# Which pressure gives SiSnPb2Sb4 (I-4) the mean nearest-neighbour distance we want?

For SiSnPb2Sb4 (I-4), which pressure gives a mean nearest-neighbour distance of 2.8901 Å, within 0.0040 Å? I find out by running PET-MAD-S 1.6 calculations in UPET. For this exercise, runs are possible at 0, 1.5, 3 and 4.5 GPa only.

Starting at 4.5 GPa, I obtain 2.8817 Å. The current result is too low. I use the fact that pressure usually brings the atoms closer together to choose the side, and run 3 GPa. The result is 2.9004 Å. No setting reaches the target within the tolerance. The neighbouring settings 3 GPa and 4.5 GPa give results on either side of 2.8901 Å, but neither is close enough. The closest is 4.5 GPa, with 2.8817 Å. A straight line between the two results reaches 2.8901 Å at about 3.8 GPa.